Determination of the biaxial strain in the (010) plane that sets the maximum zone-centre phonon frequency without LO shift of P (Cmce)

The aim is to find the biaxial strain in the (010) plane at which P (Cmce) has a maximum zone-centre phonon frequency without LO shift of 439 cm⁻¹, within 1 cm⁻¹. The maximum zone-centre phonon frequency without LO shift is calculated with LDA in SIESTA. Runs are possible only at the following settings: -0.5, 0, +0.5 and +1 %.

The search starts at 0 %, which gives 446 cm⁻¹. Too high. A second run at +0.5 % is needed to see which way the value moves. It gives 443 cm⁻¹.

A straight line through the two latest results gives about +1.17 %. The nearest setting that can be used is +1 %. It gives 440 cm⁻¹. This is within the tolerance of the target, and the search stops after three runs.